We look for the pressure that brings the change in volume per atom of AlB2As3 (P-6m2) to -7.1 % within 0.4 %, calculating with PBE+D3(BJ) in the unnamed code. Calculations are available only at the following settings: 2, 4, 6 and 8 GPa.

We begin at 8 GPa, which yields -11.4 %. The starting setting was the most extreme one available, and the value it produced was too low. It follows that the answer must lie among the settings on one side only. The next step therefore takes 4 GPa, with the result -7.0 %. That is within the tolerance, and no further run is needed. An exact value of -7.1 % would, by interpolation, lie at about 4.09 GPa.